Using GPAW 26.7.0 with PBEsol, mean nearest-neighbour distance is calculated candidate by candidate to find which of 9 crystals that contain sulfur reaches 2.618 Å within 0.010 Å.

The mean atomic mass of each candidate is already known and listed below.

| candidate | mean atomic mass (u) |
|---|---|
| Cd6TeSe4S (P3m1) | 95.8 |
| Lu2CdS4 (spinel) | 84.4 |
| WSnSeS3 (Ima2) | 79.6 |
| GeSeS (P1) | 61.2 |
| ZrSnSe2S2 (Cmmm) | 72.0 |
| Pt2TeSeS2 (Pm) | 110.1 |
| MgSO4 (Cmcm) | 20.1 |
| ZrSnTe2S2 (Cc) | 88.2 |
| HfSnS4 (Imma) | 70.9 |

Earlier results for crystals that contain sulfur indicate that those with a higher mean atomic mass mostly have a larger mean nearest-neighbour distance, which is used to guide the search.

Starting with MgSO4 yields 1.573 Å. Since the value is too low, Cd6TeSe4S is tried next, having a higher mean atomic mass of 95.8 u. It yields 2.617 Å. Cd6TeSe4S meets the target with 2.617 Å, after two runs.